### Crystals of space group Pmm2 that contain silver screened for a given Debye temperature

The question was which of 10 crystals of space group Pmm2 that contain silver would give a Debye temperature of 439.83 K, with a tolerance of 4.00 K. Candidates were calculated one after the other with MACE-MPA-0 in MACE. Before the search began, we collected the mean nearest-neighbour distance of each candidate from earlier calculations, as shown in the table.

```
candidate   mean nearest-neighbour distance (Å)
Ca2Ag2SbAs                                2.819
In3Ag3Sb2                                 2.839
NiCuAg4Sb2                                2.800
AlAg6Sn                                   2.894
Ni2AgAu                                   2.716
Ni3Ag3Sn2                                 2.755
AlAg6As                                   2.875
FeCo2Ni4Ag                                2.508
HfAg5Sn2                                  2.974
Ag5PdSn2                                  2.893
```

For crystals of space group Pmm2 that contain silver, earlier results had shown that the mean nearest-neighbour distance and the Debye temperature mostly moved in opposite directions, with a larger mean nearest-neighbour distance giving a lower Debye temperature. We relied on this when choosing.

1. First, AlAg6Sn was calculated, giving a Debye temperature of 192.77 K.
2. Since the value was too low, the next candidate had a smaller mean nearest-neighbour distance. This was FeCo2Ni4Ag, with a mean nearest-neighbour distance of 2.508 Å, and it gave 437.73 K.

This was the crystal we had been looking for, and the search ended there.